## Screening crystals of space group P4mm for density

Among 9 crystals of space group P4mm, one with a density of 5.6 g/cm³ within 0.1 g/cm³ is sought. Candidates are calculated one after another using PBE in the unnamed code.

The mean atomic mass of each candidate is already known and is listed below.

| candidate | mean atomic mass (u) |
|---|---|
| BiTe3O | 122 |
| Ga2PdTe2 | 100 |
| Hg3SI | 152 |
| Ga3InP2 | 64 |
| MgO | 20 |
| Mo2H5 | 28 |
| CrCdB3 | 39 |
| InCd3O | 94 |
| KF | 29 |

Earlier calculations on crystals of space group P4mm indicate that mean atomic mass and density mostly rise together: a higher mean atomic mass usually accompanies a higher density. The candidates are chosen accordingly.

1. Calculated first, Mo2H5 has a density of 3.1 g/cm³.
2. This is too low, so a crystal with a higher mean atomic mass is taken next: Ga2PdTe2, whose mean atomic mass is 100 u. It gives 5.6 g/cm³.

This crystal thus meets the target of 5.6 g/cm³ within the tolerance and ends the search after two runs.